# Choosing the strain along [1-100] under uniaxial stress at which SiGe (P3m1) attains a required band gap

For SiGe (P3m1), which strain along [1-100] under uniaxial stress gives a band gap of 0.475 eV, within 0.009 eV? We answer this with calculations in VASP, using RPBE. The geometries were not relaxed with the method used here but beforehand with PBE. A run may be requested at -1.5, -1, -0.5 and 0 %, but not at any other setting.

The search starts at 0 %. The result there is 0.537 eV.

With the first setting already at the limit of the range and its result too high, every remaining candidate lies on one side. Next in line is −1 %, with a result of 0.419 eV.

The last two points, joined by a straight line, reach the target at about −0.53 %. The closest available setting, −0.5 %, gives 0.479 eV.

The result falls within the tolerance, so no further runs are needed. In all, three runs were made.